## Finding the shear strain between [001] and [110] that gives C (diamond) its target minimum direct gap

This memo tracks a search: for C (diamond), what shear strain between [001] and [110] brings the minimum direct gap to 7.3 eV within 0.1 eV? Each run uses evGW0@r2SCAN in VASP 6.6.1. Structural relaxation was done separately and earlier, with r2SCAN. The settings available for runs are 0, +1.12, +2.25 and +3.38 %, and only those.

We start at 0 % and get 7.6 eV. Run one was already at the end of the range, and the value was too high. That leaves one direction to go, so the next run used +1.12 %. Result: 7.5 eV. From the last two runs, a linear estimate lands at about +3.4 %. The closest setting we can use is +3.38 %. Result: 7.1 eV. A linear estimate from the last two points puts the target near +2.2 %, so we run the closest setting, +2.25 %, and get 7.3 eV. Close enough to the target of 7.3 eV, so we are done after four runs.